### Screening crystals of space group Cmmm by their volume per atom

The goal is a volume per atom of 17.956 Å³, within 0.400 Å³, found among 10 crystals of space group Cmmm. The volume per atom of each candidate is calculated in turn with PBEsol in VASP 6.6.1. The table below gives the mean atomic mass of each candidate, which is known beforehand.

| candidate | mean atomic mass (u) |
|---|---|
| LaYPt4Si4 | 112.05 |
| ZrMnGa2 | 71.40 |
| Ba2SrPb3O9 | 75.19 |
| Ir3RuO8 | 67.14 |
| Sr3HfTa2O9 | 63.15 |
| ScNbO4 | 33.64 |
| Y2MgNiAg | 73.74 |
| RbKAl2Br8 | 68.15 |
| La4PdO8 | 60.77 |
| Co2IrRuSi8 | 52.99 |

In earlier results for crystals of space group Cmmm, the volume per atom was mostly larger where the mean atomic mass was higher. This helps decide which candidate to try. Candidate one is ZrMnGa2, which gives 15.777 Å³. The value falls short, so we pick Ba2SrPb3O9, with a higher mean atomic mass of 75.19 u. Its result is 15.541 Å³. With Ba2SrPb3O9 the result moved further from the target, so the mean atomic mass is only a rough guide. We continue. Since the result is too low, we turn to LaYPt4Si4, which has a higher mean atomic mass (112.05 u). It gives 17.834 Å³. That matches 17.956 Å³ within the tolerance, so this is our crystal.